Search for a target defect formation energy among point defects in crystals that contain germanium

The question is which of 10 point defects in crystals that contain germanium has a defect formation energy of 0.313 eV, within 0.050 eV. The defect formation energy is calculated with optB88-vdW in CP2K, one candidate at a time. For each candidate, the maximum shift of a host atom had already been calculated. These values are as follows.

```
candidate   crystal structure                                                       defect  max. shift of a host atom (Å)
Si3Ge3N8                   P3                            Li interstitial, cell of 29 atoms                          0.196
BaSrZn2Ge2              P-6m2                            Ge interstitial, cell of 25 atoms                          1.526
Ge3Bi2Te6                 R3m                   Ge vacancy (site 2 of 3), cell of 32 atoms                          0.207
Si3Ge4Sn                 Pmm2  Sn-on-Ge antisite (next to 2 Si and 2 Sn), cell of 32 atoms                          0.132
SiGe11                     Cm                  Ge vacancy (site 3 of 11), cell of 23 atoms                          0.472
GeSnSe2                Pmc2_1                          Ge-on-Sn antisite, cell of 32 atoms                          0.122
GeSb2Te4                 R-3m                                 Ge vacancy, cell of 27 atoms                          0.552
GeBi2Te4                 R-3m                   Te vacancy (3-fold site), cell of 27 atoms                          0.408
Ge3Sn3N8                  P-6          N vacancy (next to 2 Ge and 1 Sn), cell of 27 atoms                          0.412
SiGe4                    C2/m                          Ge-on-Si antisite, cell of 30 atoms                          0.053
```

In earlier results for point defects in crystals that contain germanium, the maximum shift of a host atom and the defect formation energy mostly rise together, and this relation guided which candidate came next.

Starting with the Ge vacancy in SiGe11, the calculation gives a defect formation energy of 2.450 eV.

Too high a value calls for a smaller maximum shift of a host atom, so the Ge-on-Sn antisite in GeSnSe2, with 0.122 Å, follows and gives 0.326 eV.

Its result meets the target of 0.313 eV within the tolerance, which identifies it as the crystal sought.